The elastic constant C11 is to be calculated with MACE-MPA-0 in MACE 0.3.16, one crystal at a time, until one of 11 crystals of space group P-62m that contain boron is found with a value of 189.9 GPa, within 9.0 GPa.

For each candidate, the table lists the formation energy obtained in earlier calculations.

| candidate | formation energy (eV/atom) |
|---|---|
| Ga2Ni6B | -0.323 |
| HfFeB | -0.617 |
| HfRuB | -0.743 |
| Fe6Ge2B | -0.147 |
| HfCoB | -0.670 |
| Ni6BAs2 | -0.261 |
| VFeB | -0.558 |
| FeMoB | -0.336 |
| Ni6Pb2B | 0.057 |
| CoMoB | -0.396 |
| HfMnB | -0.606 |

Among crystals of space group P-62m that contain boron, a higher formation energy has mostly gone together with a lower elastic constant C11 in earlier results. The search uses this as a guide.

Starting with FeMoB, the calculated elastic constant C11 is 397.3 GPa. The result lies above the target, which points to a higher formation energy. The next candidate is Ni6Pb2B, with 0.057 eV/atom, and it gives 115.1 GPa. The value is too low. We move to a lower formation energy and take Fe6Ge2B (-0.147 eV/atom), which gives 224.6 GPa. The search ends here without a match. From the results so far and the rule that guided the search, the wanted crystal should have a formation energy between -0.147 eV/atom and 0.057 eV/atom, but none of the untried candidates falls in that range. The closest result was that of Fe6Ge2B, with 224.6 GPa.